Using SIESTA 5.4.2 with PBEsol, I looked for the thickness of a film with (111) faces at which the mean nearest-neighbour distance of Ni (fcc) came to 2.4193 Å, allowing a deviation of 0.0008 Å. Only the settings 6, 10, 14 and 18 Å were available for runs, so I could not check anything in between.

The first run, at 10 Å, gave 2.4257 Å.

This was too high. With only one result I could not tell which way to move, so the second run was at 18 Å, giving 2.4357 Å.

The result moved the wrong way, so the next setting was 6 Å, on the opposite side. It gave 2.4197 Å.

With that run inside the tolerance, the search was complete after three runs.